Out of 10 crystals that contain bromine, which one has an elastic constant C44 of 4.3 GPa (within 0.8 GPa)? To find out, we calculated the elastic constant C44 for the candidates one after the other, using PBEsol in VASP.

The table below lists the volume per atom of each candidate, taken from earlier calculations.

| candidate | structure | volume per atom (Å³) |
|---|---|---|
| RbBr | rock salt | 40.135 |
| RbPbBr3 | cubic perovskite | 40.271 |
| Sr2H2BrCl | P4mm | 19.944 |
| Ag3BrCl2 | I4/mmm | 21.114 |
| Cs2NaYBr6 | Fm-3m | 35.368 |
| CuBr | wurtzite | 21.826 |
| Na3BrCl2 | P-6m2 | 23.474 |
| AgBr | rock salt | 22.820 |
| KSr2AsBr2 | P-6m2 | 33.253 |
| RbGe2AsBr2 | P-6m2 | 27.251 |

Among crystals that contain bromine, earlier results show that a lower elastic constant C44 is mostly found where the volume per atom is larger. This guided our choice. For KSr2AsBr2, our first candidate, we get an elastic constant C44 of 12.1 GPa. This is higher than we want, so we went to RbPbBr3, whose volume per atom of 40.271 Å³ is larger. We get 3.2 GPa. Following a straight line through the last two points, the target should be at a volume per atom of roughly 39.404 Å³. RbBr (40.135 Å³) is the closest remaining candidate, and it gives 4.0 GPa. That is close enough, so this is the one.